**On the biaxial strain in the (0001) plane required for a given in-plane stress in Sb2Te3 (R-3m)**

The aim is to find the biaxial strain in the (0001) plane at which Sb2Te3 (R-3m) has an in-plane stress of -1.140 GPa, to within 0.200 GPa. Calculations were carried out with PET-MAD-S 1.6+D3(BJ) in UPET. Results can be obtained at -3, -1.5, +1.5 and +3 %, but not at intermediate or further settings.

A first calculation at +1.5 % gives a value of 0.824 GPa.

So far the value is too high. It is known that more stretching needs more tensile stress. The search therefore continues with -3 %, and the result is -2.126 GPa.

A linear estimate from the last two results places the target near -1.5 %, so the next run is made at -1.5 %, yielding -1.009 GPa.

As this lies within the tolerance around the target value, -1.140 GPa, the search stops here after three runs.